Tuning the mean nearest-neighbour distance of InAs (rock salt) by varying the share of In replaced by Ga

Runs with PBEsol in VASP were used to locate the share of In replaced by Ga at which the mean nearest-neighbour distance of InAs (rock salt) equals 2.772 Å to within 0.009 Å. Only 0, 25, 50, 75 and 100 % are available as settings for the runs.

A first calculation at 50 % returns 2.745 Å. That is too low, and one run does not show which way to go, so the second run is at 75 %. It gives 2.705 Å.

A straight line through the last two runs reaches the target at about 33 %. The nearest available setting is 25 %, which gives 2.790 Å. Neither 25 % nor 50 % gets within the tolerance of the target value 2.772 Å, although the target lies between their results and no setting lies between them. 25 % is nearer, at 2.790 Å. Linear interpolation between the two gives about 35 %.